Which of 11 films that contain oxygen has an ionisation energy of 7.2 eV, within 0.1 eV? The ionisation energy is calculated for one candidate at a time with r2SCAN in the unnamed code. For each candidate, the mean nearest-neighbour distance from earlier calculations is as follows.

```
candidate         crystal structure                     film  mean nearest-neighbour distance (Å)
Sr2ScBiO6(11-20)                R-3                    5.8 Å                                2.088
YVO4(101)                    I4_1/a                    4.6 Å                                1.787
BaSrO2(11-20)                  R-3m                    3.8 Å                                2.336
ZrSiO4(001)                  I4_1/a                   13.1 Å                                1.729
ZrTiO4(100)                    Pmma                    5.8 Å                                1.918
SnSiO4(100)                 P-42_1m                    4.5 Å                                1.681
Mg5Zn2O7(001)                  C2/m                   13.2 Å                                2.042
BaCaCu2O3(100)                    –  13 Å, Ca at the surface                                1.957
LaAlO3(11-20)                  R-3c                   10.7 Å                                1.971
MgHfIn2O6(11-20)              P-3m1                    3.5 Å                                2.027
ZnCdO2(110)                  P4/mmm                    6.9 Å                                2.160
```

For films that contain oxygen, earlier results indicate that the ionisation energy mostly falls as the mean nearest-neighbour distance rises: a larger mean nearest-neighbour distance usually means a lower ionisation energy. This informs the selection.

The first calculation, of SnSiO4(100), yields 8.3 eV. Too high, so the search turns to a larger mean nearest-neighbour distance, choosing YVO4(101) (1.787 Å), which gives 7.2 eV. The search ends with YVO4(101), whose value of 7.2 eV meets the target.